Target volume per atom for Pd3Sn (Cu3Au type): search over biaxial strain in the (111) plane

Task: find the biaxial strain in the (111) plane at which the volume per atom of Pd3Sn (Cu3Au type) reaches 15.96 Å³, within 0.05 Å³. Each run calculates the volume per atom with PBEsol in VASP. Only the settings -3, -1.5, 0, +1.5 and +3 % are available for runs.

The first run, at 0 %, gives 15.70 Å³.

It is known that stretching a crystal usually gives it more volume. As the value so far is too low, +1.5 % is chosen next and yields 15.98 Å³.

Result at +1.5 %: 15.98 Å³. This meets the target, and the search ends after two runs.